**Finding the share of Se replaced by Te that gives PbSe (rock salt) the Poisson's ratio I want**

The question is at which share of Se replaced by Te the Poisson's ratio of PbSe (rock salt) reaches 0.2563, within 0.0010, and PBEsol calculations in VASP are used to find it. The choice is restricted to 0, 25, 50, 75 and 100 %, since those are the only settings at which runs can be made.

Starting at 50 %, the calculation yields 0.2626.

The value is above the target. With only one run there is no way to know which direction helps, so a second calculation at 25 % follows and yields 0.2655.

Since the value moved away from the target, 75 % on the opposite side comes next and gives 0.2563.

That is within the tolerance of the target, so the search stops here.

To keep track of everything, I have put all the runs in one table, in the order they were done.

```
share replaced (%)  Poisson's ratio
50                           0.2626
25                           0.2655
75                           0.2563
```